Our aim is a band gap of 0.942 eV for Li2InSbSe4 (I-4m2), within 0.050 eV. The setting to vary is the thickness of a film with (100) faces, and each run is an r2SCAN calculation in the unnamed code. Runs can be done at 5.6, 8.4, 11.1 and 13.9 Å, but not at any setting in between or beyond.

Our starting point is 8.4 Å, which gives 0.239 eV.

That is too low, and one run does not show which way to go, so a second run is made at 13.9 Å. It gives 0.000 eV.

The last step went the wrong way, so the next run is at 5.6 Å, on the other side. It gives 0.955 eV.

That meets the target of 0.942 eV. The search is complete after three runs.